Among 12 crystals of space group R-3m, one with a Young's modulus of 81.0 GPa within 9.0 GPa is sought. Candidates are calculated one after the other with SevenNet-0 using SevenNet 0.13.0.

The mean nearest-neighbour distance of each candidate is known from earlier calculations and is listed in the following table.

```
candidate   mean nearest-neighbour distance (Å)
ZrAlC2                                    2.235
MgPtO2                                    1.972
AlAg                                      2.770
Mg3ZnSi2O8                                1.799
AlAu                                      2.692
AlCu                                      2.599
Ni4PtSi10                                 2.341
Hf3WC4                                    2.267
Sr2NF                                     2.636
Ca2Hg3Sn                                  3.184
NaPd4Sb2                                  2.739
CoNi4Si10                                 2.329
```

Earlier results for crystals of space group R-3m show that those with a larger mean nearest-neighbour distance mostly have a lower Young's modulus. This tendency guides the choice of candidates here. For NaPd4Sb2, the first crystal considered, the Young's modulus comes out as 35.7 GPa. This value is too low, so a crystal with a smaller mean nearest-neighbour distance is considered next: AlCu, whose mean nearest-neighbour distance is 2.599 Å. It gives 85.9 GPa. The deviation from the target lies within the tolerance. This crystal is accordingly the one sought, found after two runs.